Among 10 crystals of space group C2 that contain nitrogen, one with a shear modulus of 124.72 GPa, within 5.00 GPa, is wanted. The calculations are done with MACE-MPA-0 in MACE 0.3.16, candidate by candidate. We start from the mean nearest-neighbour distance of each candidate, which earlier calculations have already provided:

```json
[
  {"candidate": "SiGe3Sn2N8", "mean nearest-neighbour distance (Å)": 1.854},
  {"candidate": "HfTi5C2N2", "mean nearest-neighbour distance (Å)": 2.115},
  {"candidate": "Ti2Cr6CN3", "mean nearest-neighbour distance (Å)": 1.936},
  {"candidate": "Zr2Hf4C5N", "mean nearest-neighbour distance (Å)": 2.312},
  {"candidate": "ZrHf2CN2", "mean nearest-neighbour distance (Å)": 2.261},
  {"candidate": "Si2Ge3SnN8", "mean nearest-neighbour distance (Å)": 1.798},
  {"candidate": "YSc3AlGaN6", "mean nearest-neighbour distance (Å)": 2.125},
  {"candidate": "Ti7CrCN3", "mean nearest-neighbour distance (Å)": 2.038},
  {"candidate": "Ga5Sb2AsN2", "mean nearest-neighbour distance (Å)": 2.187},
  {"candidate": "ZrHfTi2Cr2N6", "mean nearest-neighbour distance (Å)": 2.091}
]
```

Earlier results for crystals of space group C2 that contain nitrogen show that those with a larger mean nearest-neighbour distance mostly have a higher shear modulus. We use this to guide the choice of the next candidate. The first candidate is Ga5Sb2AsN2, with a shear modulus of 25.15 GPa. Since the result is below the target, we look for a larger mean nearest-neighbour distance. Zr2Hf4C5N, at 2.312 Å, gives 200.80 GPa. From a linear estimate, a mean nearest-neighbour distance of about 2.258 Å should hit the target. Of the remaining crystals, ZrHf2CN2 is closest at 2.261 Å, and its result is 176.01 GPa. After three runs, the search ends without a match. From the results so far and the rule that guided the search, the crystal we are looking for should have a mean nearest-neighbour distance between 2.187 Å and 2.261 Å. However, none of the untried candidates falls in that range. The closest result was that of ZrHf2CN2, at 176.01 GPa.